## The number of layers needed for a given electron affinity of CaCl2 (R-3m)

To find the number of layers at which CaCl2 (R-3m) has an electron affinity of 2.64 eV within 0.01 eV, runs at several settings are calculated with LDA in SIESTA 5.4.2. Structural relaxation was done beforehand with rev-vdW-DF2, a different method from that of the calculations themselves. Calculations are available only at 1, 2, 3 and 5 layers.

A first run at 3 layers yields 2.77 eV. That is too high. To find out which way the value moves, a second run is made at 2 layers, and it gives 2.73 eV. The last step went the right way but not far enough, so the next run is at 1 layer, further on. It gives 2.64 eV. That is close enough to the target of 2.64 eV, and the search stops here.

For reference, the runs are summarized below in the order in which they were performed.

```
layers  electron affinity (eV)
3                         2.77
2                         2.73
1                         2.64
```